To see at which strain along [001] under uniaxial stress W3MoSe8 (Imm2) attains a density of 8.143 g/cm³, within 0.010 g/cm³, we run a sequence of calculations with rVV10 in the unnamed plane-wave code. We should keep in mind that runs can only be made at the following settings: -3, -1.5, 0, +1.5 and +3 %.

At 0 %, the starting point, the result is 8.283 g/cm³. The value so far is too high. Since stretching a crystal usually lowers its density, the next setting should lie on the side this indicates, and so we take +1.5 %, which gives 8.210 g/cm³. The straight line through the two most recent results crosses the target close to +2.9 %. So we run at +3 %, the nearest setting, and get 8.138 g/cm³. That lies within the tolerance of the target, so the search ends here.